To identify which of 15 crystals that contain palladium has a volume per atom of 10.93 Å³ within 0.30 Å³, we compute the volume per atom of individual candidates sequentially with MACE-MPA-0 in MACE 0.3.16.

The following table gives the known mean atomic mass for all candidates.

| candidate | structure | mean atomic mass (u) |
|---|---|---|
| AgPd | R-3m | 107 |
| FePd3Pt4 | P-4m2 | 144 |
| Al4CuPd | P4/mmm | 46 |
| Cd2Ag4AuPd | R-3m | 120 |
| Fe3Co2Pd7 | P-4m2 | 86 |
| CoNiPd2Si2Sn2 | Pm | 78 |
| NiPd2Sn4 | Cm | 107 |
| CoPdO2 | R-3m | 49 |
| GdPd3B | Pm-3m | 97 |
| Co8PdRu | P2/m | 68 |
| AlPd3 | Cu3Au type | 87 |
| PdPtSi | P-62m | 110 |
| Fe2Co3Pd3 | Pmmm | 76 |
| Au2PdSn2Sb | P-4m2 | 143 |
| PdRuSiGe | P4mm | 77 |

Earlier results for crystals that contain palladium show that those with a higher mean atomic mass mostly also have a larger volume per atom. This tendency guides the choice of candidates. We begin with AgPd, for which the volume per atom comes out as 16.50 Å³. With the result too high, CoPdO2 is selected for its lower mean atomic mass (49 u). Its calculated value is 10.99 Å³. Accordingly, this is the crystal in question, and the search ends here.